I searched 11 crystals of space group P31m that contain silicon for a shear modulus of 85.46 GPa, allowing 4.00 GPa. The calculations were made with PET-OMat-S in UPET 0.3.1, one candidate after another.

The following table gives the volume per atom of the candidates, taken from earlier calculations.

| candidate | volume per atom (Å³) |
|---|---|
| Y3TiCd5Si6 | 22.3 |
| Zn3Si2GeC3S3 | 14.7 |
| Si5SnC6 | 11.3 |
| Si5Sn | 22.6 |
| Zn3SiGe2C3S3 | 15.1 |
| Hf2TaSi9C12 | 11.7 |
| TaSi5C6 | 11.1 |
| Y3Ti5CdSi6 | 21.2 |
| Si6Ge5Sn | 22.9 |
| Nb5Mn5Si6 | 14.5 |
| Si6GeSn5 | 26.8 |

To choose the next candidate, I relied on earlier results for crystals of space group P31m that contain silicon: those with a larger volume per atom mostly show a lower shear modulus.

For Zn3SiGe2C3S3, the first candidate, the result was 71.95 GPa. Since this falls short of the target, I turned to a crystal with a smaller volume per atom, namely Nb5Mn5Si6 (14.5 Å³), and obtained 82.77 GPa. The search can stop here, as this crystal matches the target value, 85.46 GPa.